Here we're looking for the biaxial strain in the (0001) plane that gives FeNi (R-3m) a volume per atom of 10.813 Å³, within 0.010 Å³. The calculations are done with PBEsol in VASP. Keep in mind that the choices are 0, +0.5, +1 and +1.5 %. We can't do a run at any other setting.

First try: 0 %, which gives 10.740 Å³. We know that stretching a crystal usually gives it more volume. With the current value too low, the sensible next step is +0.5 %, and that gives 10.819 Å³. This is close enough to 10.813 Å³, within the tolerance, so the search is done after two runs.